**Selecting from films that contain oxygen by work function**

Among 14 films that contain oxygen, we look for a work function of 2.225 eV, allowing a tolerance of 0.100 eV. The work function is computed with PBEsol in SIESTA 5.4.2, one candidate at a time.

Earlier calculations provide the mean nearest-neighbour distance for every candidate. These values are collected below.

```
candidate       crystal structure                     film  mean nearest-neighbour distance (Å)
RuO2(001)                  rutile                    7.7 Å                                1.888
Fe2NiO3(001)                    –  13 Å, Fe at the surface                                2.058
MoO2(001)                P4_2/mnm                    6.4 Å                                1.869
MgCu2O3(010)                 Pmmn                   18.7 Å                                1.960
TiNbO4(100)                  Cmmm                    6.6 Å                                1.902
Sr2CrO4(001)               I4/mmm                   12.7 Å                                2.090
CrFeNiO3(001)                   –  13 Å, Cr at the surface                                2.078
CrAg2O2(10-10)              P-3m1                    7.6 Å                                2.038
Ba2CuO3(010)                 Immm                    4.1 Å                                2.116
Li2CuO2(010)                 Immm                    3.7 Å                                1.903
Mn2FeO3(110)                    –   9 Å, Fe at the surface                                2.057
Cr2SeO3(100)                    –   9 Å, Se at the surface                                1.927
SrNiO2(001)                  Cmcm                    3.7 Å                                1.972
CsO2(001)                  I4/mmm                   14.3 Å                                1.850
```

Earlier results for films that contain oxygen show that those with a larger mean nearest-neighbour distance mostly have a smaller work function. This tendency guides the choice among the candidates.

For SrNiO2(001), the first candidate, the work function comes out as 3.051 eV.

Since the result is too high, the next candidate should have a larger mean nearest-neighbour distance. We choose CrAg2O2(10-10), with 2.038 Å, and obtain 4.390 eV.

The result for CrAg2O2(10-10) moved away from the target, against the rule of thumb, so the mean nearest-neighbour distance is not all that counts. The search continues. With the result above the target, we continue with Sr2CrO4(001), whose mean nearest-neighbour distance is larger at 2.090 Å. It gives 2.201 eV.

With this result, the crystal sought has been found, after three runs in total.